The question here is simple: which biaxial strain in the (0001) plane gives SiC (R3m) a mean nearest-neighbour distance of 1.879 Å, to within 0.001 Å? We answer it step by step with MACE-MPA-0 calculations in MACE. You cannot pick any setting you like, though. A run can be carried out at -1.5, -0.75, 0, +0.75 and +1.5 % only.

Starting at −0.75 %, we obtain 1.889 Å.

At the moment the value is too high. It helps to recall that stretching a crystal usually moves its atoms apart. Following this, we choose −1.5 %, and the result is 1.879 Å.

This lies within the tolerance, so the search is finished after two runs.